# Finding the share of Ge replaced by Sn that gives Mg2Ge (antifluorite) a set volume per atom

The task is to set the share of Ge replaced by Sn so that the volume per atom of Mg2Ge (antifluorite) is 24.4 Å³, give or take 0.2 Å³. We use PET-OMAD-S calculations in UPET 0.3.1. Only the following settings are possible for the runs: 0, 25, 50, 75 and 100 %.

At 50 %, the first run gives 23.5 Å³. This is below the target. We cannot yet tell which way to move. A second run at 100 % gives 25.5 Å³. From the last two runs, a straight line puts the target near 72 %. We use 75 %, which is nearest. This gives 24.5 Å³. That is close enough to the target of 24.4 Å³. The search stops here.